Finding a crystal with the required minimum direct gap among crystals of space group R3m

Task: among 11 crystals of space group R3m, identify one whose minimum direct gap is 4.937 eV to within 0.100 eV. The minimum direct gap is obtained with PBEsol calculations in Quantum ESPRESSO, one crystal at a time. Each candidate's mean atomic mass is already available and is listed here.

```json
[
  {"candidate": "Sc3PO7", "mean atomic mass (u)": 25.3},
  {"candidate": "Zn5Cd2Te6S", "mean atomic mass (u)": 96.4},
  {"candidate": "ZnAlAsSe", "mean atomic mass (u)": 61.6},
  {"candidate": "Y2Sc3In2N7", "mean atomic mass (u)": 45.7},
  {"candidate": "MgCdS2", "mean atomic mass (u)": 50.2},
  {"candidate": "Zn3BeTe4", "mean atomic mass (u)": 89.4},
  {"candidate": "CaTiO3", "mean atomic mass (u)": 27.2},
  {"candidate": "BaHfN2", "mean atomic mass (u)": 86.0},
  {"candidate": "Sc2Ni2SnTe", "mean atomic mass (u)": 75.6},
  {"candidate": "AlGa3InP5", "mean atomic mass (u)": 50.6},
  {"candidate": "AlGa3Sb4", "mean atomic mass (u)": 90.4}
]
```

Earlier results suggest that, for crystals of space group R3m, a higher mean atomic mass usually comes with a smaller minimum direct gap, so we choose accordingly. Candidate 1 is MgCdS2, with a minimum direct gap of 1.806 eV. The result is too low, so a crystal with a lower mean atomic mass comes next: Sc3PO7, with a mean atomic mass of 25.3 u. It gives 4.930 eV. This crystal therefore meets the requirement, which ends the search.